## Tuning the mean nearest-neighbour distance of CuBSe2 (I-42d) through the thickness of a film with (110) faces

The aim is to find the thickness of a film with (110) faces at which CuBSe2 (I-42d) has a mean nearest-neighbour distance of 2.1120 Å, to within 0.0030 Å. The runs use HSE06 in the unnamed plane-wave code. The available settings are 3.7, 5.6, 7.4 and 9.3 Å, and no others.

At 5.6 Å, the result is 2.0836 Å.

That is too low. One run alone does not tell which way to go, so the next is at 9.3 Å. It gives 2.1113 Å.

Close enough to the target of 2.1120 Å. The search ends after two runs.